Finding the pressure that gives AlPd (CsCl type) a chosen Fermi velocity

The question is which pressure gives AlPd (CsCl type) a Fermi velocity of 10.57 ×10⁵ m/s, with a tolerance of 0.01 ×10⁵ m/s. Runs with r2SCAN in GPAW settle it. The calculations cover only the settings 0, 5, 10 and 20 GPa.

The first run, at 0 GPa, gives 10.45 ×10⁵ m/s.

With the first run at the outermost setting and its value too low, all remaining settings lie on a single side. The calculation therefore continues with 10 GPa, which yields 10.57 ×10⁵ m/s.

The result is close enough to the target of 10.57 ×10⁵ m/s, so no further run is needed.